We search 11 films with (001) faces for an electron affinity of 2.76 eV, with a tolerance of 0.10 eV. Candidates are calculated one by one using AM05 in SIESTA. For each candidate the band gap is already known from previous calculations, as shown below.

| candidate | crystal structure | film | band gap (eV) |
|---|---|---|---|
| PbF2(001) | Pnma | 7.8 Å | 4.403 |
| MgS(001) | rock salt | 7.8 Å | 2.651 |
| AgAsO2(001) | C2 | 12.6 Å | 2.318 |
| NaBr(001) | rock salt | 11.9 Å | 4.470 |
| Zn3AsP5(001) | – | 14 Å, As at the surface | 1.458 |
| YNbO4(001) | P2/c | 7.9 Å | 3.450 |
| ZrHfO4(001) | P2_1 | 10.5 Å | 2.783 |
| Ta2ZnO6(001) | P4_2/mnm | 4.6 Å | 0.711 |
| RbReO4(001) | I4_1/a | 13.0 Å | 4.196 |
| Si(001) | diamond | 6.8 Å, H-capped | 1.608 |
| Sn(001) | diamond | 11.6 Å, H-capped | 0.440 |

The search is guided by earlier results for films with (001) faces: where the band gap is larger, the electron affinity is mostly smaller. We start with Si(001) and obtain an electron affinity of 3.59 eV. Since the value is above the target, the next choice is AgAsO2(001), whose band gap is larger at 2.318 eV. The result is 2.73 eV. This crystal is the one that was looked for, and the search ends.